The search covers 14 elemental crystals, with a minimum optical phonon frequency of 110.95 cm⁻¹, within 5.00 cm⁻¹, as the aim. One candidate at a time is calculated with vdW-DF-cx in SIESTA 5.4.2. Earlier calculations supply the volume per atom of the candidates, which the table below collects.

| candidate | structure | volume per atom (Å³) |
|---|---|---|
| Au | hcp | 17.64 |
| Mg | hcp | 22.88 |
| Cd | hcp | 20.99 |
| Co | P6_3/mmc | 10.52 |
| Tl | hcp | 29.72 |
| Ge | I4_1/amd | 19.35 |
| Cu | hcp | 11.49 |
| Si | I4_1/amd | 15.53 |
| Sn | I4_1/amd | 27.95 |
| Os | hcp | 14.02 |
| Rh | P6_3/mmc | 13.71 |
| Ag | hcp | 17.14 |
| In | I4_1/amd | 27.53 |
| In | hcp | 26.68 |

For elemental crystals, earlier results show that a larger volume per atom mostly goes with a lower minimum optical phonon frequency, and this guides the choice.

The calculation for Cd, taken first, yields 36.25 cm⁻¹. Since the result is too low, Cu is taken next, with its smaller volume per atom of 11.49 Å³. It gives 115.30 cm⁻¹. This is the crystal in question, and no further candidates need be examined.